I want to know at what shear strain between [110] and [001] the band gap of BaCaTi2O6 (P4/mmm) comes to 1.648 eV, within 0.007 eV, and I determine this from PBEsol calculations run in VASP. Only the following settings can be run: 0, +2.25, +4.5 and +6.75 %.

The first run, at 0 %, gives 1.782 eV. The first run was at the end of the setting range, and its value was too high. With only one direction left, I moved to +4.5 %, which gave 1.701 eV.

The straight line through the last two results meets the target at about +7.4 %. At +6.75 %, the closest setting, the result is 1.644 eV. This value is acceptable, and I stopped the search.